Search for the pressure that gives TaPtS4 (P2/m) the wanted lattice parameter c

At which pressure does the lattice parameter c of TaPtS4 (P2/m) reach 5.9594 Å, within 0.0050 Å? This was determined with PBE+D3(BJ) calculations in VASP. Runs are restricted to 0, 1, 2 and 3 GPa.

A value of 5.9714 Å is obtained in the first run, at 0 GPa. So far the result is too high, and pressure usually shortens the lattice parameters. The search therefore moves to 2 GPa, where the value is 5.9260 Å.

As 0 GPa and 2 GPa give results on either side of the target, the search continues at 1 GPa, which lies between them. The value there is 5.9483 Å. Although 5.9594 Å falls between the results for the neighbouring settings 0 GPa and 1 GPa, neither comes within the tolerance. Of the two, 1 GPa is closer, giving 5.9483 Å. Interpolating linearly between them places the target at about 0.5 GPa.